The aim is a band gap of 2.8 eV, within 0.1 eV, among 8 crystals that contain tantalum. Each candidate gets its own PBEsol calculation in GPAW. No relaxation was part of these runs. The structures had already been relaxed with PBE. The mean atomic mass of each candidate is already known and is listed below.

```json
[
  {"candidate": "TaAlO4", "structure": "I4_1/a", "mean atomic mass (u)": 45.3},
  {"candidate": "YTaO4", "structure": "Cmmm", "mean atomic mass (u)": 55.6},
  {"candidate": "Ta2PtWSi4", "structure": "Pm", "mean atomic mass (u)": 106.6},
  {"candidate": "K2TaNbO6", "structure": "P4mm", "mean atomic mass (u)": 44.8},
  {"candidate": "TiTaAl2Ru4", "structure": "P4/mmm", "mean atomic mass (u)": 85.9},
  {"candidate": "TiTaSiGe", "structure": "Pmmn", "mean atomic mass (u)": 82.4},
  {"candidate": "TiTaCo2", "structure": "Pmm2", "mean atomic mass (u)": 86.7},
  {"candidate": "Y2TaNbO8", "structure": "P1", "mean atomic mass (u)": 48.3}
]
```

Earlier results for crystals that contain tantalum show that those with a higher mean atomic mass mostly have a smaller band gap. This guides the choice among the candidates.

The search starts with Ta2PtWSi4, whose band gap comes out at 0.0 eV.

With the value too low, YTaO4 comes next for its lower mean atomic mass of 55.6 u, and it gives 2.4 eV.

The two most recent results, joined by a straight line, point to a mean atomic mass of roughly 47.1 u. Y2TaNbO8, with 48.3 u, is the nearest remaining candidate, and its calculation gave 2.8 eV.

Close enough to 2.8 eV. This crystal is the one, found after three runs.